Screening crystals that contain germanium for a specified band gap

Out of 15 crystals that contain germanium, I looked for one with a band gap of 4.561 eV, within 0.200 eV. Each candidate was calculated in turn using HSEsol in the unnamed code. The geometries come from an earlier relaxation with PBE. For each candidate, the known mean atomic mass is shown in the table below.

| candidate | structure | mean atomic mass (u) |
|---|---|---|
| ZnGeAsP | I2_12_12_1 | 60.98 |
| MgZnSiGeO6 | R3 | 28.64 |
| Zn2Ge2As3P | C2 | 66.47 |
| Al4Ga4SiGe3O20 | P1 | 29.77 |
| GeSnPb2Cl8 | Pm | 74.11 |
| AlGaGeO5 | Pc | 31.17 |
| HfSi2Ge3 | Cm | 75.42 |
| Al2Ga2SiGeO10 | P1 | 28.38 |
| SiGe | R-3m | 50.36 |
| ZnGeP2 | I-42d | 49.99 |
| Zn2Ge2AsP3 | C2 | 55.48 |
| SiGe6Sn5 | P31m | 88.12 |
| ZnCdGeO4 | Pmma | 44.92 |
| SiGe3 | R-3m | 61.49 |
| SiGe | P6_3mc | 50.36 |

The choice of candidates was guided by earlier results for crystals that contain germanium, in which a higher mean atomic mass is mostly accompanied by a smaller band gap. The calculation for SiGe6Sn5, the first candidate, gives 0.000 eV. Since the result is too low, I moved to ZnCdGeO4, whose mean atomic mass is lower at 44.92 u, and this gives 2.116 eV. As this is too low, a crystal with a lower mean atomic mass was needed, and Al2Ga2SiGeO10, at 28.38 u, gives 5.043 eV. Based on a straight line through the last two results, the mean atomic mass needed is about 31.10 u. The closest remaining candidate is AlGaGeO5 (31.17 u), giving 4.596 eV. As this falls within the tolerance, this crystal is the one sought, and no further crystals were examined.